### Finding the strain along [010] under uniaxial stress that gives WMo (Ama2) a chosen volume per atom

The volume per atom of WMo (Ama2) should come to 16.24 Å³, within 0.01 Å³. The question is which strain along [010] under uniaxial stress achieves this. Runs with PBE in VASP 6.6.1 are used to find out. The search is limited to -1.2, 0, +1.2 and +2.4 %. Runs cannot be made at any other setting.

At -1.2 %, the first calculation gives 16.18 Å³.

So far the result is too low. Since stretching a crystal usually gives it more volume, the search moves to 0 %. That run gives 16.24 Å³.

That is close enough to 16.24 Å³. No further runs are needed.